### Finding the pressure that gives SiS2 (P2_1/c) a target lattice parameter a

We look for the pressure at which SiS2 (P2_1/c) has a lattice parameter a of 6.0116 Å, within 0.0200 Å, using rVV10 calculations in VASP 6.6.1. Calculations are available only at the following settings: 0, 2, 4 and 8 GPa.

A first calculation at 0 GPa yields 6.1490 Å. So far the result is too high. It is known that pressure usually shortens the lattice parameters. The search therefore continues with 2 GPa and obtains 6.0002 Å. Here the result meets the tolerance, and the search ends. Interpolating between the runs puts the exact value of 6.0116 Å at about 1.85 GPa.